## Finding a crystal of the right band gap among crystals of four elements

The question is which of 10 crystals of four elements has a band gap of 1.55 eV to within 0.09 eV. The band gap is obtained candidate by candidate from PBEsol calculations in the unnamed plane-wave code.

The following table gives the formation energy of every candidate, as found in earlier calculations.

```
candidate	formation energy (eV/atom)
HgPb3Te3S (Pmm2)	-0.293
KBaTi2O6 (Fm-3m)	-2.775
Ga3CuAs2Se2 (P-4m2)	-0.375
InFe3CoIr3 (Pmmm)	0.106
Na3Y3Se5S (Cm)	-1.747
Sr2ScBiO6 (R-3)	-2.516
Ti2NbVGe8 (C222)	-0.428
CsKNb2O6 (R3m)	-2.489
SrCaTi2O6 (Fm-3m)	-3.219
MgGa2Te3Se (P1)	-0.511
```

Since earlier results for crystals of four elements show that a higher formation energy mostly comes with a smaller band gap, we choose the next candidate with this in mind.

Beginning with Na3Y3Se5S, we find a band gap of 1.78 eV. That is too high, so the next candidate should have a higher formation energy: MgGa2Te3Se, with −0.511 eV/atom, which gives 1.49 eV. This crystal satisfies the target of 1.55 eV, which ends the search.